**Which of the point defects in crystals that contain hafnium has the wanted defect formation energy**

Among 11 point defects in crystals that contain hafnium, we look for one with a defect formation energy within 0.4 eV of -4.5 eV. Calculations with PBEsol in Quantum ESPRESSO 7.5 are run for one candidate at a time.

The maximum shift of a host atom of the candidates, from earlier calculations, is as follows.

```
candidate,crystal structure,defect,max. shift of a host atom (Å)
Hf,hcp,"N interstitial, cell of 37 atoms",0.024
Hf8N5,P-4m2,"O interstitial, cell of 27 atoms",0.021
HfSnO4,Cmmm,"Hf-on-Sn antisite, cell of 24 atoms",0.007
ZrHfN2,P-6m2,"N vacancy, cell of 35 atoms",0.080
ZrHfSiGeO8,I-4m2,"O vacancy (next to 1 Si), cell of 35 atoms",0.237
ZrHfO4,I4_1/a,"O vacancy, cell of 23 atoms",0.166
ZrHfSi2O8,I-4,"Si vacancy (site 2 of 2), cell of 23 atoms",0.207
Zr2HfCN2,P3m1,"C vacancy, cell of 23 atoms",0.061
Hf3N4,I-43d,"N interstitial, cell of 29 atoms",0.554
Hf3TiO8,P-43m,"O vacancy (4-fold site), cell of 23 atoms",0.138
Zr3Hf2NbN6,P2/m,"N vacancy (next to 2 Hf, 2 Nb and 2 Zr), cell of 23 atoms",0.055
```

The choice is guided by earlier results for point defects in crystals that contain hafnium, in which a larger maximum shift of a host atom mostly comes with a higher defect formation energy. For the first candidate, the N vacancy in Zr3Hf2NbN6, the calculation gives 2.9 eV. To bring the value down, we pick a crystal whose maximum shift of a host atom is smaller: the Hf-on-Sn antisite in HfSnO4, at 0.007 Å. The result is -5.5 eV. The linear estimate from the last two results is a maximum shift of a host atom of about 0.013 Å. Of the crystals left, the O interstitial in Hf8N5, at 0.021 Å, is nearest, and it gives -4.8 eV. Its value matches the target of -4.5 eV within the tolerance, and the search stops after three runs.